# Finding the biaxial strain in the (0001) plane that gives Mn2P2Se3S3 (R3) a chosen band gap

Using VASP 6.6.1 with r2SCAN+rVV10, we search for the biaxial strain in the (0001) plane at which Mn2P2Se3S3 (R3) reaches a band gap of 1.750 eV, within 0.004 eV. Calculations are available only at the following settings: -0.5, 0, +0.5 and +1 %.

We start at +0.5 % and obtain 1.723 eV. This lies below the target. To learn which way the value moves, we add a run at 0 %, and it gives 1.697 eV. If we draw a straight line through the last two results, it meets the target near +1.02 %. We run at +1 %, the closest setting available, and obtain 1.750 eV. The result lies within the tolerance, so no further runs are needed.